Calculations with PBE in VASP 6.6.1 are used to identify which of 9 films with (11-20) faces that contain nitrogen has a band gap of 1.02 eV, to within 0.05 eV. They are done one candidate at a time. The following table gives the mean nearest-neighbour distance of the candidates, as obtained in earlier calculations.

| candidate | crystal structure | film | mean nearest-neighbour distance (Å) |
|---|---|---|---|
| Hf2PN(11-20) | R-3m | 5.1 Å | 2.3239 |
| MgSiN2(11-20) | R3m | 4.6 Å | 1.7676 |
| Ga2AsN(11-20) | P3m1 | 5.4 Å | 2.0582 |
| TiNbN2(11-20) | P-6m2 | 4.4 Å | 2.0456 |
| Ti2CN(11-20) | R-3m | 6.1 Å | 2.0087 |
| ZrNbN2(11-20) | P-6m2 | 7.7 Å | 2.1289 |
| CdSiN2(11-20) | R3m | 6.3 Å | 1.8211 |
| Al3Ga2N5(11-20) | – | 8 Å, Ga at the surface | 1.8722 |
| InN(11-20) | wurtzite | 9.0 Å | 2.1404 |

In earlier results for films with (11-20) faces that contain nitrogen, the mean nearest-neighbour distance and the band gap mostly move in opposite directions: a larger mean nearest-neighbour distance goes with a smaller band gap. This is used to select the next candidate.

We begin with Hf2PN(11-20), which gives 0.00 eV. The value is below the target, which points to a smaller mean nearest-neighbour distance. Accordingly, TiNbN2(11-20) (mean nearest-neighbour distance 2.0456 Å) is calculated and gives 0.00 eV. Too low. We move to a smaller mean nearest-neighbour distance and take MgSiN2(11-20), whose mean nearest-neighbour distance is 1.7676 Å. The result is 1.24 eV. A linear estimate from the last two results suggests a mean nearest-neighbour distance of about 1.8169 Å. The closest remaining candidate is CdSiN2(11-20), at 1.8211 Å, which yields 0.66 eV. The rule guiding the search and the values computed so far both point to a mean nearest-neighbour distance from 1.7676 Å to 1.8211 Å. Every candidate not yet tried lies outside this interval. The search therefore ends after four runs, with MgSiN2(11-20) closest at 1.24 eV.